Finding the pressure that gives ZnGeO3 (R-3) a chosen density

Using rigid-ion Morse in LAMMPS, we look for the pressure that brings the density of ZnGeO3 (R-3) to 6.448 g/cm³, within 0.007 g/cm³. Only the settings 0, 1.5, 3 and 4.5 GPa are available for runs.

The search begins with a run at 0 GPa, giving 6.351 g/cm³. The current value is too low. It is known that pressure raises the density, so 3 GPa is the sensible next step. The run at 3 GPa gives 6.447 g/cm³. This meets the target of 6.448 g/cm³ within the tolerance, so no further runs are needed.